We sought the crystal among 11 crystals that contain manganese whose mean nearest-neighbour distance is 2.461 Å, within 0.010 Å. The mean nearest-neighbour distance was calculated for one candidate at a time with SCAN in VASP 6.6.1.

Each candidate is listed below with its known mean atomic mass.

| candidate | structure | mean atomic mass (u) |
|---|---|---|
| MnRh | CsCl type | 79 |
| MnFeCoNi9 | P4mm | 58 |
| MnIr3 | P6_3/mmc | 158 |
| Mn2NiPtSb2 | P-62m | 101 |
| MnCo | CsCl type | 57 |
| MnAu4 | I4/m | 169 |
| MnIr | P4/mmm | 124 |
| RbMnSb | P4/nmm | 87 |
| MnFeNi9Pd | P4mm | 62 |
| MnTe | zinc blende | 91 |
| MnN | zinc blende | 34 |

In earlier results for crystals that contain manganese, crystals whose mean atomic mass is higher mostly have a larger mean nearest-neighbour distance. We rely on this trend when selecting candidates.

The first calculation, for MnAu4, gave 2.819 Å.

To lower the result, the next candidate needed a lower mean atomic mass. MnIr, with 124 u, gave 2.608 Å.

A linear estimate based on the last two results points to a mean atomic mass of about 93 u. The next candidate was therefore MnTe, at 91 u, which gave 2.744 Å.

Contrary to the rule of thumb, MnTe moved the result away from the target. Factors other than the mean atomic mass must also play a part. Since the value was above the target, we chose a crystal with a lower mean atomic mass. The choice was MnCo, at 57 u, which gave 2.456 Å.

It is therefore the crystal that was looked for. The search required four runs.